The goal is a band gap of 4.722 eV for ScBO3 (R-3c), with a tolerance of 0.008 eV, and the setting we vary is the pressure. Each run is an r2SCAN calculation in GPAW 26.7.0. The structures weren't relaxed again. They had been relaxed with PBE before. Runs exist for 0, 1.5, 3 and 6 GPa. Those are the only settings we can pick from.

The first run, at 1.5 GPa, gives 4.764 eV. We're above the target, and from one run we can't see which way to go. The next run, at 0 GPa, gives 4.719 eV. This result is within the tolerance, which ends the search. For exactly 4.722 eV, interpolation between the runs gives a setting of about 0.10 GPa.